The lattice parameter a of ZnCd2PbSe4 (P3m1) is to be brought to 4.1471 Å, within 0.0100 Å, by adjusting the pressure. All runs use PBE in VASP. The runs were restricted to 0, 1.5, 3, 4.5 and 6 GPa, and no other settings can be evaluated.

The run at 0 GPa returns 4.3063 Å. At this stage the result is too high. It is known that pressure usually shortens the lattice parameters. The search therefore moves to 1.5 GPa, where the value is 4.2491 Å.

From the last two runs, a linear estimate puts the target at approximately 4.2 GPa. The nearest setting that can be used is 4.5 GPa, which gives 4.1509 Å. The value is sufficiently close to the target of 4.1471 Å, and the search is complete after three runs.